A target ionisation energy among films that contain nitrogen

Aim: among 11 films that contain nitrogen, find one with an ionisation energy of 4.09 eV, within 0.07 eV. Candidates are calculated one by one with PBE in VASP. The mean nearest-neighbour distance of every candidate is known from earlier calculations and listed below.

```
candidate,crystal structure,film,mean nearest-neighbour distance (Å)
B2AsN(010),C2/m,6.5 Å,1.611
Ge15Sb2N18(0001),–,"8 Å, Sb at the surface",1.928
Al2Ga2PN3(110),Fmm2,9.5 Å,1.935
Sc2AlIn2N5(010),Imm2,9.2 Å,2.184
Al2BN3(100),Cmc2_1,13.4 Å,1.695
Mg3PN(100),Pnma,8.9 Å,2.169
Sc3In2N5(110),I4/mmm,4.6 Å,2.186
Ga2InN3(010),Imm2,5.0 Å,1.937
GdInN2(11-20),R-3m,3.5 Å,2.157
GaAlN2(10-10),R-3m,3.4 Å,1.917
Nb3N5(001),Cmcm,5.2 Å,1.935
```

The choice is guided by earlier results for films that contain nitrogen: a larger mean nearest-neighbour distance has mostly come with a lower ionisation energy.

The search starts with Al2BN3(100), which gives 4.92 eV.

The result is too high. Next comes GaAlN2(10-10), whose mean nearest-neighbour distance is larger (1.917 Å). It gives 5.14 eV.

Moving away from the target, GaAlN2(10-10) shows that mean nearest-neighbour distance is not the only factor. The search goes on. To come down, the next choice is Sc2AlIn2N5(010), whose mean nearest-neighbour distance of 2.184 Å is larger. It gives 4.17 eV.

This is too high. The next candidate should have a larger mean nearest-neighbour distance. Sc3In2N5(110), at 2.186 Å, gives 4.08 eV.

With this result the search has found its crystal, after four runs.